## Finding a set band gap among crystals that contain aluminium

Search over 9 crystals that contain aluminium for a band gap of 2.92 eV, within 0.10 eV. Method: revPBE+D3. Program: SIESTA. One candidate per run. Structures were relaxed with PBE before these calculations.

The mean atomic mass is known for all candidates and is given here.

```
candidate    structure  mean atomic mass (u)
GaAlSb2             Cm                  85.1
AlInCu2O4        P-3m1                  41.6
NaAlAsI           Fmmm                  62.9
AlGaBi2             Cm                 128.7
AlN           P6_3/mmc                  20.5
GaAlAs2             Cm                  61.6
AlGaIn2As3P        R3m                  72.8
AlInCu2O4        P-31m                  41.6
GaAlN2              Cm                  31.2
```

For crystals that contain aluminium, earlier results indicate that the band gap is mostly smaller where the mean atomic mass is higher. The search uses this to decide which candidate to try.

Starting with AlGaIn2As3P gives a band gap of 0.17 eV.

This is too low. The next candidate is AlN, whose mean atomic mass is lower, at 20.5 u. It gives 3.50 eV.

The last two results, joined by a straight line, point to a mean atomic mass of about 29.6 u. GaAlN2, at 31.2 u, is the closest left. It gives 2.92 eV.

This crystal meets the target. Done.